**Which of the crystals that contain silver has the wanted Debye temperature**

Here the question is which of 9 crystals that contain silver gives a Debye temperature of 201 K. A deviation of 7 K is allowed. The Debye temperature is calculated candidate by candidate, using PET-OMat-S in UPET. Earlier calculations give the volume per atom of each candidate. The table lists them.

```
candidate     structure  volume per atom (Å³)
CoAg            WC type                  14.6
TaCo2Ag          P4/mmm                  13.7
CoCuAg2             R3m                  14.7
AgSe3             Im-3m                  21.5
AgRh3        Cu3Au type                  14.9
In2NiCu2Ag3        Amm2                  16.4
Co5Ag6Au           P3m1                  15.1
ZnCuAgSnSe4          P1                  25.5
LiAgOs2O6           R32                  11.0
```

The choice is guided by earlier results. In crystals that contain silver, the volume per atom and the Debye temperature mostly move in opposite directions. A larger volume per atom points to a lower Debye temperature. First comes Co5Ag6Au. Its result is 242 K. This lies above the target. A larger volume per atom should help. In2NiCu2Ag3 is taken next, with a volume per atom of 16.4 Å³. The result is 224 K. The result is above the target. A crystal with a larger volume per atom is needed. AgSe3 has a volume per atom of 21.5 Å³, and it gives 188 K. The search ends here without a match. The results so far and the guiding rule place the wanted volume per atom between 16.4 Å³ and 21.5 Å³. No untried candidate falls in that range. The closest result came from AgSe3, with 188 K.